Finding the pressure that gives ScInN2 (R-3m) a chosen lattice parameter a

Here the pressure serves as the setting to be tuned. The goal is a lattice parameter a of 3.2377 Å for ScInN2 (R-3m), within 0.0020 Å, as calculated with PBEsol in VASP. The calculations are available only at the following settings: 0, 2, 4 and 6 GPa.

Starting at 0 GPa, the calculation returns 3.2517 Å. The last result was too high. The correction follows from the fact that pressure usually shortens the lattice parameters. The next run was made at 2 GPa. This gave 3.2415 Å. The target has not yet been reached in this direction. Continuing to 6 GPa gives 3.2218 Å. The target falls between the values obtained at 2 GPa and 6 GPa. A run at 4 GPa, which lies in between, gives 3.2312 Å. The target of 3.2377 Å is not reached within the tolerance by any available setting. It lies between the results for 2 GPa and 4 GPa, which are neighbours in the range. The result for 2 GPa is nearer, at 3.2415 Å. A linear estimate puts the target at about 2.7 GPa.